We look for a crystal among 11 films that contain magnesium whose density of states near the Fermi level is 0.550 states/eV per atom, to within 0.040 states/eV per atom. Each candidate is calculated in turn with PBEsol, using GPAW 26.7.0.

Previous calculations have established the mean nearest-neighbour distance of each candidate. These values are collected here.

| candidate | crystal structure | film | mean nearest-neighbour distance (Å) |
|---|---|---|---|
| MgAu(110) | CsCl type | 20.8 Å | 2.808 |
| BaMgGe(100) | P4/nmm | 9.3 Å | 2.935 |
| MgInPd6(100) | – | 8 Å, Mg at the surface | 2.705 |
| Ca5Mg2(110) | – | 14 Å, Mg at the surface | 3.431 |
| MgScAg2(110) | – | 10 Å, Mg at the surface | 2.856 |
| Sr2Mg(10-10) | – | 11 Å, Mg at the surface | 3.673 |
| CaMgSi4(11-20) | – | 8 Å, Mg at the surface | 2.619 |
| Ba2Mg(101) | I4/mcm | 8.4 Å | 3.559 |
| MgPd3(111) | Cu3Au type | 6.8 Å | 2.742 |
| Li5Mg(10-10) | P-62m | 13.7 Å | 3.002 |
| Mg2Al3B10(11-20) | – | 8 Å, Mg at the surface | 1.885 |

Earlier results for films that contain magnesium show that those with a larger mean nearest-neighbour distance mostly have a higher density of states near the Fermi level. This guides the choice of the next candidate.

Starting with MgAu(110), we obtain a density of states near the Fermi level of 0.302 states/eV per atom. This is too low, so a crystal with a larger mean nearest-neighbour distance is next: BaMgGe(100), whose mean nearest-neighbour distance is 2.935 Å. It gives 0.292 states/eV per atom. For BaMgGe(100) the value moved the wrong way, which shows that the mean nearest-neighbour distance is not the only factor. The search continues from here. To bring the value up, we go to a larger mean nearest-neighbour distance. The candidate Li5Mg(10-10), at 3.002 Å, gives 0.548 states/eV per atom. This is the crystal that was looked for, so the search ends here.